# Crystals of space group R-3m that contain tellurium screened for a target bulk modulus

Out of 12 crystals of space group R-3m that contain tellurium, one with a bulk modulus of 31.4 GPa is wanted, within 1.0 GPa. The bulk modulus of each candidate is calculated separately, with PET-OMAD-S in UPET. From earlier calculations, the mean nearest-neighbour distance is already known for each candidate. The values are as follows.

```
candidate,mean nearest-neighbour distance (Å)
Cd4TeS3,2.7383
AgSbTe2,2.9676
CdPbTe2,3.0620
GeBiTe2,3.0129
TlBiTe2,3.1837
Cd2TeS,2.8041
Mg8TeSe4S3,2.6815
LiYTe2,3.0050
AgInTe2,2.9469
LiSbTe2,2.9893
HgPbTe2,3.0676
Pb2TeS,3.0369
```

Earlier results for crystals of space group R-3m that contain tellurium show that those with a larger mean nearest-neighbour distance mostly have a lower bulk modulus. This guides the choice of candidates.

The first candidate is HgPbTe2, and its bulk modulus comes out at 45.4 GPa.

Since the value is too high, the next choice is TlBiTe2, with a larger mean nearest-neighbour distance of 3.1837 Å. The result is 31.7 GPa.

The result lies within the tolerance, which makes this the crystal the search set out to find.